## Finding the pressure at which LiCu2Si (Heusler) reaches a set longitudinal speed of sound

The task is to find the pressure at which LiCu2Si (Heusler) has a longitudinal speed of sound of 6.749 km/s, to within 0.060 km/s. I use PET-OMAD-S in UPET for the runs. The workflow only runs at a fixed set of settings, so I can choose among 0, 5, 10, 15 and 20 GPa and no other values.

At 0 GPa, the first calculation yields 5.457 km/s.

Run one was made at the extreme setting and fell short of the target. With the remaining settings all on one side, 10 GPa came next. Its result was 6.137 km/s.

The straight line through the last two results crosses the target at about 19.0 GPa. At the nearest setting, 20 GPa, I get 6.712 km/s.

The value is within the tolerance, which completes the search in three runs.